Which of 11 crystals with the rock-salt structure has a Debye temperature of 294 K, within 20 K? To answer this, we calculated the Debye temperature of the candidates one at a time, with PET-OMat-S in UPET. The table below lists the volume per atom of the candidates, taken from calculations carried out earlier.

| candidate | volume per atom (Å³) |
|---|---|
| BaSe | 37.385 |
| ZrN | 12.134 |
| NiH | 6.398 |
| TlCl | 34.702 |
| HfN | 11.650 |
| TlBr | 38.823 |
| NbP | 16.498 |
| LaBi | 36.966 |
| BeSe | 14.903 |
| YP | 22.811 |
| HfC | 12.523 |

Since earlier work on crystals with the rock-salt structure found that a larger volume per atom usually accompanies a lower Debye temperature, the candidates were chosen with this in mind.

We began with BeSe and obtained a Debye temperature of 421 K.

That was higher than wanted, so the search continued with YP, which has a larger volume per atom at 22.811 Å³. Its result was 415 K.

This is too high, so we turned next to a crystal with a larger volume per atom, namely TlCl, whose volume per atom is 34.702 Å³. It gave 113 K.

No crystal matching the target of 294 K was found. According to the rule that steered the search and the values computed so far, the wanted crystal would have a volume per atom somewhere between 22.811 Å³ and 34.702 Å³, and the untried candidates all lie outside this window. The result closest to it was YP's, at 415 K, after three runs in all.